### Which biaxial strain in the (0001) plane gives BiFeO3 (R3c) the wanted mean nearest-neighbour distance

The task was to set the biaxial strain in the (0001) plane so that BiFeO3 (R3c) had a mean nearest-neighbour distance of 2.0029 Å, within 0.0006 Å. Calculations with r2SCAN in the unnamed code answered it. The available settings were -3, -2, -1 and 0 %. No others could be used.

First we tried 0 %. That gave 2.0112 Å.

Stretching a crystal usually moves its atoms apart. The value so far was too high, so this fixed the side to search. We ran −2 % and obtained 2.0027 Å. This was within the tolerance. The search stopped.